## Dependence of the minimum direct gap of GeSn (zinc blende) on thickness of a hydrogen-capped film with (110) faces

At which thickness of a hydrogen-capped film with (110) faces does the minimum direct gap of GeSn (zinc blende) come to 0.53 eV, within 0.07 eV? This is determined from PBE calculations carried out in Quantum ESPRESSO 7.5. Runs can be performed at 4.4, 6.6, 8.8 and 11 Å and at no other settings.

The first run, at 11 Å, gives 0.31 eV.

The search began at an extreme of the available settings. The value obtained there was too low, which leaves only settings on one side. Of these, 8.8 Å is taken next and gives 0.56 eV. The result is within the tolerance, so the search is complete after two runs.